# Picking one of the crystals of four elements to match a Debye temperature

Calculations with PET-OMat-S in UPET, done one candidate at a time, were used to find which of 8 crystals of four elements has a Debye temperature of 457 K, within 10 K.

Known volumes per atom from earlier calculations, per candidate:

\begin{tabular}{lr}
\hline
candidate & volume per atom (Å³) \\
\hline
Si6GeSn2C3 (Cm) & 17.63 \\
ZrHfCrN3 (P3m1) & 10.80 \\
Cd4HgTe4Se (R3m) & 35.14 \\
TaNb7C2N2 (Pm) & 14.10 \\
Al2AgAsSe2 (I-4m2) & 24.77 \\
Ti2VCN2 (Immm) & 9.49 \\
Al3InAg4Se8 (C2) & 26.17 \\
YScInN3 (Imm2) & 13.13 \\
\hline
\end{tabular}

Previous results for crystals of four elements say that a larger volume per atom mostly means a lower Debye temperature, at least within this group. The search relies on that. Starting with Al2AgAsSe2, the Debye temperature comes out as 264 K. Since the value is too low, a smaller volume per atom is needed. Si6GeSn2C3, with 17.63 Å³, gives 431 K. A straight line through the last two results puts the target at a volume per atom of about 16.52 Å³. The closest remaining candidate is TaNb7C2N2 (14.10 Å³), which gives 442 K. Too low. Moving to a smaller volume per atom, I ran YScInN3 (volume per atom 13.13 Å³) and got 549 K. Nothing found. Going by the data collected and the rule the search follows, the window for volume per atom is 13.13 Å³ to 14.10 Å³, and no remaining candidate sits inside it. The nearest value came from TaNb7C2N2: 442 K.